## Screening crystals that contain sodium by mean nearest-neighbour distance

One at a time, candidates from 11 crystals that contain sodium are calculated with WC in GPAW until one shows a mean nearest-neighbour distance of 2.6693 Å, within 0.0500 Å. The candidates and their known mean atomic masses are as follows.

```
candidate,structure,mean atomic mass (u)
Cs2NaYF6,Fm-3m,49
Cs2NaYBr6,Fm-3m,86
NaGa2AgTe4,I-4,98
NaNbO3,cubic perovskite,33
NaN3,C2/m,16
NaScO2,R-3m,25
Na3Cd,Fm-3m,45
NaBi2,cubic Laves,147
NaGaSe2,R-3m,63
Na2Mg3P2S,P4/mmm,27
BaNaPdH3,P6_3/mmc,45
```

The choice of candidates rests on earlier results for crystals that contain sodium: in these, a higher mean atomic mass usually comes with a larger mean nearest-neighbour distance. The first candidate is Na2Mg3P2S, whose mean nearest-neighbour distance comes out as 2.6181 Å. To raise the value, a crystal with a higher mean atomic mass is needed. NaNbO3, with 33 u, gives 2.1318 Å. With NaNbO3, the value moved away from the target instead of toward it. Evidently the mean atomic mass is not the only factor, and the search goes on. Since the value is too low, NaGaSe2 is chosen next for its higher mean atomic mass of 63 u. It yields 2.7055 Å. It is thus the crystal that was looked for.